Calculations with PBE in GPAW 26.7.0 determine the biaxial strain in the (001) plane at which the density of HfTiGe2 (Amm2) comes to 8.68 g/cm³, within 0.01 g/cm³. Settings other than 0, +1, +2 and +3 % are not available.

First run: +2 %, with 8.59 g/cm³. The value so far is too low. Since stretching a crystal usually lowers its density, the next setting is +1 %, which gives 8.65 g/cm³. Moving further in the same direction, a run at 0 % gives 8.72 g/cm³. The search ends without a match. Settings 0 % and +1 % are neighbours whose results bracket 8.68 g/cm³, yet both fall outside the tolerance. Closest is +1 %, at 8.65 g/cm³, and a straight line between the two results meets the target near +0.6 %.